**How the biaxial strain in the (001) plane must be set to reach the wanted in-plane stress in Be2Si (antifluorite)**

Which biaxial strain in the (001) plane gives Be2Si (antifluorite) an in-plane stress of 0.727 GPa, within 0.100 GPa? Runs with RPBE+D3 in GPAW settle this. Calculations can only be run at the following settings: -1, -0.5, +0.5 and +1 %.

Run 1 at +0.5 %: 0.536 GPa. The current result is too low. Given that more stretching needs more tensile stress, +1 % is the sensible next choice, and it yields 1.041 GPa. No setting meets the tolerance. The neighbouring settings +0.5 % and +1 % give results either side of the target of 0.727 GPa, but neither lies close enough. The nearer is +0.5 %, with 0.536 GPa, and a straight line between the two results reaches 0.727 GPa at about +0.69 %.